## Picking a crystal by its density from crystals that contain tungsten

Among 13 crystals that contain tungsten, which reaches a density of 6.11 g/cm³ to within 0.30 g/cm³? Unnamed-code calculations with r2SCAN+rVV10, one candidate at a time, will tell. Already available for every candidate is its mean atomic mass:

```
candidate,structure,mean atomic mass (u)
NbW3Se8,P-6m2,106.35
TaWMo,I4mm,153.58
WPbSe4,I4_1/a,117.82
W3MoTe4Se4,Pm,122.81
WMo3Se8,P-6m2,91.95
Ti2WSe6,C2/m,83.71
WTe2,R3m,146.35
W2Mo2Te7Se,Pm,127.65
WSe2,P6_3/mmc,113.93
Ru3W,P6_3/mmc,121.76
Nb2WTe2Se2S2,P3m1,94.10
W4Te3S5,Cm,106.54
CoNiPdWSi8,R3m,52.71
```

Among crystals that contain tungsten, a higher mean atomic mass has mostly gone with a higher density in earlier results, and the search uses this. We start with Nb2WTe2Se2S2 and obtain 6.84 g/cm³. The value exceeds the target, so the next candidate has a lower mean atomic mass. Ti2WSe6, at 83.71 u, gives 6.52 g/cm³. Above the target. Next is CoNiPdWSi8, whose mean atomic mass is lower at 52.71 u, with a result of 6.20 g/cm³. The crystal fits the target 6.11 g/cm³. The search is finished.